We ask which of 12 crystals that contain tellurium has a maximum zone-centre phonon frequency without LO shift of 173 cm⁻¹, within 9 cm⁻¹. We compute the maximum zone-centre phonon frequency without LO shift for one candidate at a time with PET-MAD-S 1.6+D3(BJ) in UPET 0.3.1.

The table gives the volume per atom of the candidates, taken from earlier calculations.

| candidate | structure | volume per atom (Å³) |
|---|---|---|
| Zn2TeSe | R3m | 25.1 |
| Hg4Te2SeS | Amm2 | 31.0 |
| Bi2Sb2Te5Se | C2/m | 33.0 |
| Zn4Te3Se | R3m | 26.5 |
| GaCuTeS | R3m | 22.4 |
| CdMoTeO6 | P-42_1m | 13.8 |
| ZnPbTe2 | P-4m2 | 36.5 |
| BiAsTe2Se | R3m | 29.6 |
| Mg3Te2Se | I-4m2 | 30.5 |
| ScSbTeSe2 | R3m | 27.2 |
| BiSb3Te6 | Pm | 33.4 |
| Zn3Te2S | I-4m2 | 24.9 |

The choice of candidates follows a trend in earlier results for crystals that contain tellurium. There, a larger volume per atom mostly comes with a lower maximum zone-centre phonon frequency without LO shift.

1. The first candidate is GaCuTeS. Its maximum zone-centre phonon frequency without LO shift comes out as 387 cm⁻¹.
2. Since the value is above the target, we try BiAsTe2Se, with a larger volume per atom of 29.6 Å³. This gives 203 cm⁻¹.
3. The last two results define a straight line. It meets the target at a volume per atom of roughly 30.8 Å³. We take Hg4Te2SeS (31.0 Å³), the nearest candidate left, and obtain 231 cm⁻¹.
4. Hg4Te2SeS does not follow the trend. Its result moves away from the target, so the volume per atom is not the sole guide. The search goes on. Since the value is above the target, we try Bi2Sb2Te5Se, with a larger volume per atom of 33.0 Å³. This gives 168 cm⁻¹.

The search is complete after four runs, as this crystal meets the target within the tolerance.